Candidates: 9 films with (11-20) faces that contain oxygen. Target: an electron affinity of 1.45 eV, within 0.10 eV. Method HSE06, code VASP 6.6.1, one candidate per run. All calculations start from structures previously relaxed with PBE.

The table lists the band gap of every candidate, taken from earlier calculations.

| candidate | crystal structure | film | band gap (eV) |
|---|---|---|---|
| KCaCO3F(11-20) | P-6m2 | 10.3 Å | 5.54 |
| LiAlO2(11-20) | R-3m | 12.7 Å | 5.10 |
| AlGaCu2O4(11-20) | P-3m1 | 7.4 Å | 2.29 |
| MgZn2CdO4(11-20) | P3m1 | 8.4 Å | 2.72 |
| MgCd2O3(11-20) | P3m1 | 8.7 Å | 2.14 |
| SrCeO3(11-20) | P3m1 | 5.8 Å | 3.61 |
| AlInCdO4(11-20) | R3m | 8.4 Å | 2.51 |
| RhAgO2(11-20) | R-3m | 6.2 Å | 1.33 |
| InCuO2(11-20) | R-3m | 10.1 Å | 1.40 |

Among films with (11-20) faces that contain oxygen, a larger band gap mostly goes with a smaller electron affinity, according to earlier results. The search uses this. First calculated: AlInCdO4(11-20), at 4.32 eV. The result exceeds the target. Next is a crystal with a larger band gap, KCaCO3F(11-20) (5.54 eV), which gives 1.44 eV. The target value 1.45 eV is met by this crystal, and the search stops.